This search runs through 9 point defects in crystals that contain antimony, one calculation at a time, until one has a change in volume per atom of 0.6 %, within 0.1 %. All calculations use PBEsol in the unnamed code. For each of the candidates, the distance to the site's neighbours is known from previous calculations:

| candidate | crystal structure | defect | mean distance to neighbours (Å) |
|---|---|---|---|
| Ga6Sb3As2P | Cm | Te-doped, cell of 24 atoms | 2.7213 |
| AlGaInSb3 | Cm | Ge-doped, cell of 36 atoms | 2.5370 |
| CdSbO3 | R3 | Ga-doped, cell of 40 atoms | 2.0814 |
| AlSb | zinc blende | Ge-doped, cell of 54 atoms | 2.7150 |
| EuZn2Sb2 | P-3m1 | In-doped, −2% biaxial strain in the (0001) plane, cell of 30 atoms | 2.8200 |
| Na2BiSbO4 | C2 | F-doped, cell of 32 atoms | 2.3476 |
| InSb | zinc blende | Co-doped, cell of 32 atoms | 2.4826 |
| GaInSb2 | R3m | Cd-doped, cell of 32 atoms | 2.7402 |
| ZnSnSb2 | I-42d | Al-doped, cell of 40 atoms | 2.6729 |

For point defects in crystals that contain antimony, earlier results suggest a useful rule: where the distance to the site's neighbours is larger, the change in volume per atom is mostly larger too. This helps decide which candidate to try.

We start with Al-doped ZnSnSb2. Its change in volume per atom is -1.5 %. Since the value falls short, the search moves to In-doped EuZn2Sb2, whose distance to the site's neighbours of 2.8200 Å is larger. It gives 0.6 %. That result lies within the tolerance, which makes this crystal the one being sought. The search ends after two runs.